# Finding the pressure that gives FePt (P4/mmm) a target volume per atom

Runs with PBE in VASP 6.6.1 are used to find the pressure at which the volume per atom of FePt (P4/mmm) equals 13.688 Å³ within 0.050 Å³. Calculations are available only at the following settings: 0, 5, 10 and 20 GPa.

A first calculation at 20 GPa yields 12.913 Å³. So far the result is too low. It is known that pressure lowers the volume per atom. The search therefore continues with 5 GPa and obtains 13.672 Å³. The search is complete, since the result now meets the target of 13.688 Å³ within the tolerance. It used two runs.